MACE-MPA-0 calculations in MACE locate the biaxial strain in the (010) plane that gives Al2NiPt (P2_1) a mean nearest-neighbour distance of 2.5013 Å, within 0.0020 Å. We can run calculations only at -1.6, -0.8, 0, +0.8 and +1.6 %.

The search begins at 0 %, which gives 2.4828 Å.

The current result is too low, and stretching a crystal usually moves its atoms apart. The search therefore tries +0.8 % next and obtains 2.4920 Å.

From the last two runs, a linear estimate gives about +1.61 %. The closest setting is +1.6 %, and it gives 2.5008 Å.

That result meets the tolerance, and the search ends after three runs.

The table below lists every run described above, in the order we made them.

```
strain (%)  mean nearest-neighbour distance (Å)
0                                        2.4828
0.8                                      2.4920
1.6                                      2.5008
```